Adjusting the biaxial strain in the (11-20) plane until MnBi (NiAs type) has the wanted mean nearest-neighbour distance

You want to know what biaxial strain in the (11-20) plane brings the mean nearest-neighbour distance of MnBi (NiAs type) to 2.720 Å, give or take 0.002 Å. I find out with LDA in VASP. I can run the calculations at -2.25, -1.5, -0.75 and 0 % and at no other settings.

At 0 %, the first run comes out at 2.751 Å. At this point the result is too high, and stretching a crystal usually moves its atoms apart. That points to -1.5 %, and the run there gives 2.720 Å. That result is close enough to 2.720 Å, and the search ends after two runs.